Which of these 15 crystals of four elements has a minimum direct gap of 1.7 eV, within 0.1 eV? We find out by calculating one candidate after another with r2SCAN in the unnamed plane-wave code.

For every candidate, the mean nearest-neighbour distance is available from earlier calculations. They are listed below.

```
candidate     structure  mean nearest-neighbour distance (Å)
Sr2ZnBiP         P2_1/m                               2.6414
MgZnHgTe3          Imm2                               2.7366
SnPb3Te2Se2          Pm                               2.9973
Na2TaAsO6           R-3                               1.9468
LaZrNO2            Pmma                               2.1579
Mg2Zn3TeSe4         R3m                               2.5037
Ga2CuAuS4           I-4                               2.3190
Cs2Cd2Br3Cl3       Pmm2                               2.8849
TaNb2VO10          Amm2                               1.8063
RbCa2AsSe         I-4m2                               2.9204
Al2Ga3InN6           Cm                               1.9321
Ga3SbAsP           Imm2                               2.4623
La2TaN3O           Immm                               2.1468
Tl2BiSbTe4         C2/m                               3.1897
MgHfAl2O6            R3                               1.9041
```

Earlier results on crystals of four elements link the two properties. Where the mean nearest-neighbour distance is larger, the minimum direct gap is mostly smaller, and this guides which candidate to try.

Mg2Zn3TeSe4 first. Its minimum direct gap is 1.1 eV.

The result is below the target, so we move to a smaller mean nearest-neighbour distance. Ga2CuAuS4 has 2.3190 Å and gives 0.8 eV.

The rule of thumb fails for Ga2CuAuS4: its result moves away from the target. The mean nearest-neighbour distance is not the whole story, and we keep going. Since that is too low, we pick a crystal with a smaller mean nearest-neighbour distance, namely Na2TaAsO6 at 1.9468 Å. It gives 3.4 eV.

Join the last two results with a straight line and the target falls at a mean nearest-neighbour distance near 2.1902 Å. We take LaZrNO2, with 2.1579 Å, and get 1.7 eV.

That matches the target of 1.7 eV, so this crystal is the one, found after four runs.